For Ga2TeSe2 (P1), we look for the biaxial strain in the (001) plane that brings the mean nearest-neighbour distance to 2.4482 Å, allowing a tolerance of 0.0009 Å. Each run is a calculation with PBEsol in GPAW 26.7.0. The calculations are limited to a fixed set of settings, namely -2.4, 0, +1.2 and +2.4 %, and no values in between are available.

Starting at 0 %, we find 2.4448 Å.

The value so far is too low. Since stretching a crystal usually moves its atoms apart, the next setting should lie on the side this indicates, and so we take +2.4 %, which gives 2.4510 Å.

A linear estimate from the last two runs puts the target at roughly +1.3 %. The nearest setting is +1.2 %, which gives 2.4486 Å.

That lies within the tolerance of the target, so the search ends here.